For 12 crystals that contain selenium, the band gap is computed one by one with PBE0@PBE using GPAW, until a value of 2.088 eV within 0.070 eV is found. Prior to these calculations, all structures were relaxed using LDA. The following table gives the mean atomic mass, already known, for every candidate.

| candidate | mean atomic mass (u) |
|---|---|
| Be3CdSe3S (R3m) | 51.05 |
| SiSeS (Pc) | 46.37 |
| SrSeS (Cc) | 66.22 |
| YInAg2Se4 (I-4) | 91.92 |
| Li2Bi2Se3S (Imm2) | 87.60 |
| K2SeO (P6_3mc) | 43.29 |
| Si3GeSe4S4 (P1) | 50.08 |
| Cd6TeSe5 (R3) | 99.74 |
| Cd2SeS (R3m) | 83.96 |
| Zn6Te3SeS2 (Cm) | 76.51 |
| Cd6Te3SeS2 (Cm) | 100.03 |
| Zn5CdHg2Se8 (Pm) | 92.02 |

Earlier results for crystals that contain selenium show that a higher mean atomic mass mostly goes with a smaller band gap. This is used to guide the choice of candidates.

1. Starting with YInAg2Se4, the result is 2.679 eV.
2. Since the result is too high, a higher mean atomic mass is required. The candidate Cd6Te3SeS2 (100.03 u) gives 2.074 eV.

This crystal is accordingly taken as the one that was looked for, and no further crystals are examined.